## Selection by degree of spin polarisation near the Fermi level among crystals of space group P4/nmm

Calculations with PBEsol in FLEUR are used to identify, among 9 crystals of space group P4/nmm, a crystal with a degree of spin polarisation near the Fermi level of 30.67 %, within 2.00 %. Candidates are taken one at a time. The crystal structures were relaxed beforehand with PBE, a different method from the one used for these values.

For each candidate, the mean atomic mass is known in advance. The values are:

| candidate | mean atomic mass (u) |
|---|---|
| Fe2Sb | 77.82 |
| SrTiBePb2 | 111.78 |
| CaMnBi2 | 128.24 |
| Fe2As | 62.20 |
| TaMnP | 88.95 |
| LaCrSbO | 82.17 |
| Fe2P | 47.55 |
| LaMnSbO | 82.90 |
| VMnP | 45.62 |

Earlier results for crystals of space group P4/nmm show that a higher mean atomic mass mostly goes with a lower degree of spin polarisation near the Fermi level. This tendency guided the choice of candidates.

The search begins with Fe2As, which gives 71.75 %. To lower the result, a candidate with a higher mean atomic mass is selected: SrTiBePb2 (111.78 u), giving 11.41 %. By a straight line through the last two points, the target corresponds to a mean atomic mass of about 95.95 u. TaMnP, with 88.95 u, is the closest of the remaining crystals and gives 1.03 %. TaMnP does not follow the rule of thumb, as its result lies further from the target. Factors other than the mean atomic mass thus contribute. The search proceeds. To raise the result, a candidate with a lower mean atomic mass is selected: LaCrSbO (82.17 u), giving 30.70 %. As the result lies within the tolerance, the search ended with this crystal.